### Which share of Si replaced by W gives SiO2 (rutile) the wanted volume per atom

Finding the share of Si replaced by W at which the volume per atom of SiO2 (rutile) is 11.2 Å³, within 0.2 Å³, took several r2SCAN calculations in VASP, which I describe below. Bear in mind that the calculations can be set up at 0, 25, 50, 75 and 100 % and at no other settings.

My starting point was 75 %, and the result there was 10.2 Å³. The value was too low. A single run says nothing about the direction, so the second run went to 50 %, where the result was 9.5 Å³. Moving to the other side, to 100 %, was the next step, since the last one had gone the wrong way. The result there was 11.1 Å³. Since this lies within the tolerance, the search was complete after three runs.

To keep things in one place, I have collected all of those runs below, in the order they were made.

```
share replaced (%),volume per atom (Å³)
75,10.2
50,9.5
100,11.1
```